This search runs through 9 crystals of space group Pmm2 one by one. It stops at a band gap of 4.211 eV, within 0.200 eV. All calculations use WC in Quantum ESPRESSO. Structure relaxation used a different method: PBE.

The mean atomic mass of all candidates is already at hand:

<table>
<tr><th>candidate</th><th>mean atomic mass (u)</th></tr>
<tr><td>SrHf2PbO6</td><td>74.8</td></tr>
<tr><td>Mg2HfTiO6</td><td>37.1</td></tr>
<tr><td>AlInSbAs</td><td>84.6</td></tr>
<tr><td>ZrHf3O8</td><td>62.9</td></tr>
<tr><td>Zn3Ga2Pt3</td><td>115.1</td></tr>
<tr><td>Zr3HfO8</td><td>48.3</td></tr>
<tr><td>TiTaSi2</td><td>71.2</td></tr>
<tr><td>BaSrHf2O6</td><td>67.8</td></tr>
<tr><td>MnFe2CoPt8</td><td>148.9</td></tr>
</table>

Earlier results cover crystals of space group Pmm2. In these, the band gap is mostly smaller where the mean atomic mass is higher. The search uses this as a guide.

The first candidate is BaSrHf2O6. Its band gap comes out at 3.595 eV.

This undershoots. The search turns to ZrHf3O8, whose mean atomic mass is lower at 62.9 u. The result is 4.411 eV.

This is the crystal that was looked for. The search took two runs.